The task was to find a crystal with a change in volume per atom of −2.9 %, within 0.2 %, among 11 lutetium-doped crystals. Calculations used r2SCAN in VASP, one crystal after another.

We started from earlier results. The table gives the distance to the site's neighbours for each candidate.

| candidate | crystal structure | defect | mean distance to neighbours (Å) |
|---|---|---|---|
| SrO | rock salt | Lu-doped, cell of 32 atoms | 2.34 |
| Sc2Si2O7 | C2/m | Lu-doped, cell of 33 atoms | 2.24 |
| RbLaS2 | R-3m | Lu-doped, cell of 28 atoms | 2.76 |
| SnS2 | I4_1/amd | Lu-doped, cell of 24 atoms | 2.68 |
| ZrO2 | P4_2/nmc | Lu-doped, cell of 24 atoms | 2.24 |
| Ca2SiCO6 | R32 | Lu-doped, cell of 40 atoms | 2.25 |
| La2YAlO6 | R-3 | Lu-doped, cell of 40 atoms | 2.19 |
| YB6 | Pm-3m | Lu-doped, cell of 56 atoms | 3.01 |
| LaBC | I4mm | Lu-doped, cell of 24 atoms | 2.76 |
| MgO2 | Pa-3 | Lu-doped, cell of 48 atoms | 2.20 |
| SrCu4As2 | R-3m | Lu-doped, cell of 28 atoms | 3.22 |

The choice followed earlier results for lutetium-doped crystals. In these, the change in volume per atom was mostly smaller where the distance to the site's neighbours was larger.

1. The first candidate was Lu-doped SnS2. Its change in volume per atom came out as 1.6 %.
2. This was too high. We picked Lu-doped SrCu4As2, with a larger distance to the site's neighbours of 3.22 Å. The result was −3.0 %.

This was the one. It met the target of −2.9 %, and the search ended after two runs.